Question: at which share of Nb replaced by W does the Poisson's ratio of Nb (bcc) reach 0.275, within 0.006? Answered with PET-MAD-S 1.6 calculations in UPET. Only the settings 0, 25, 50, 75 and 100 % are open for runs.

Run 1 at 50 % yields 0.342.

This is too high, but one point gives no direction. Trying 25 %, which gives 0.403.

A straight line through the last two runs reaches the target at about 77 %. Nearest available setting: 75 %, giving 0.286.

Still short of the target. Going further, to 100 %, gives 0.272.

This is within the tolerance, so the search ends.

An interpolation between runs gives about 94.6 % for exactly 0.275.